The aim is to find the strain along [001] under uniaxial stress at which the uniaxial stress of AlCoNiPt (Pmmm) comes to -2.441 GPa, within 0.200 GPa, using PET-OMat-S calculations in UPET 0.3.1. The accessible settings are limited to -2, -1, +1 and +2 %, and no intermediate values can be run.

A first run at -1 % yields -1.274 GPa.

At this stage the value is too high. Given that more stretching needs more tensile stress, -2 % is the setting to try next, and it gives -2.519 GPa.

This meets the target of -2.441 GPa within the tolerance, and no further runs are needed after two runs.

An interpolation between the runs places exactly -2.441 GPa at about -1.94 %.